### Finding a given Young's modulus within crystals that contain aluminium

Target: a Young's modulus of 137.3 GPa, within 10.0 GPa. Candidates: 16 crystals that contain aluminium. Method: PET-OMat-S in UPET, one candidate per run.

Earlier calculations provide these formation energies for the candidates:

| candidate | structure | formation energy (eV/atom) |
|---|---|---|
| Al6Sb2As3P | C2 | -0.3590 |
| Y2ScAl2InN6 | C2/m | -1.1227 |
| Al4SeS3 | Pm | -0.7798 |
| Al2PN | Cm | -0.8435 |
| Y2AlInN4 | P3m1 | -1.0027 |
| Al12Cu3Pt | Im-3m | -0.1351 |
| Al5Rh4Ru | P4/m | -1.0331 |
| ScAlGaN3 | I4mm | -1.0070 |
| Al3In3Sb4AsP | Cm | -0.1428 |
| Al11Cd | Amm2 | 0.0573 |
| Al2PN | Pmc2_1 | -0.8576 |
| AlNi | R-3m | -0.4027 |
| AlGaInTe3 | C2/m | -0.2553 |
| CaLiAlAs2 | Pmmm | -0.2852 |
| Mn2ZnAl | P4/mmm | -0.1364 |
| Ti2AlPt2P | R3m | -0.8759 |

Among crystals that contain aluminium, earlier results link a higher formation energy to a lower Young's modulus in most cases. The search uses this. The search starts with Al12Cu3Pt, which gives 57.5 GPa. Too low, so the search moves to a lower formation energy and takes AlNi (-0.4027 eV/atom), which yields 140.2 GPa. That matches the target of 137.3 GPa, so this is the crystal sought. The search ends after two runs.